### Choosing from crystals of space group I-4 on the basis of mean nearest-neighbour distance

Among 12 crystals of space group I-4, one is sought whose mean nearest-neighbour distance lies within 0.020 Å of 2.365 Å. The mean nearest-neighbour distance is obtained candidate by candidate from r2SCAN calculations in VASP.

The candidates and their known mean atomic masses are listed here.

```
candidate    mean atomic mass (u)
ZnAg2SnS4                      66
CdCuAgSnSe4                    90
BaCaWPbO6                      66
ZnIn2Se4                       87
Mg2SiPbP4                      51
Sr2WTeO8                       51
ZrSnSe4                        88
Zn4HgTe5                      110
Cd2SnPbP4                      84
Mg2SiGeAs4                     56
CoAg2SiTe4                    102
MgAg2GeSe4                     79
```

In earlier results for crystals of space group I-4, those with a higher mean atomic mass have mostly shown a larger mean nearest-neighbour distance. The search makes use of this.

The search begins with Mg2SiGeAs4, which gives 2.432 Å.

The result exceeds the target. The next candidate is therefore Mg2SiPbP4, whose mean atomic mass is lower at 51 u, and it yields 2.370 Å.

As the value meets the target of 2.365 Å within the tolerance, the search ends with this crystal.